Target: a lattice parameter b of 5.3203 Å for Co3IrMo4 (Pmm2), within 0.0020 Å. The pressure is varied. Runs use PET-OMat-S in UPET 0.3.1. Runs are available only at 0, 2, 4 and 6 GPa.

The first run is at 6 GPa. It gives 5.3054 Å. Current value: too low. It is known that pressure usually shortens the lattice parameters. That points to 2 GPa, which gives 5.3363 Å. A linear estimate from the last two runs puts the target at about 4.1 GPa. The next run is at 4 GPa, the nearest setting. Result: 5.3208 Å. This meets the target of 5.3203 Å. No further runs.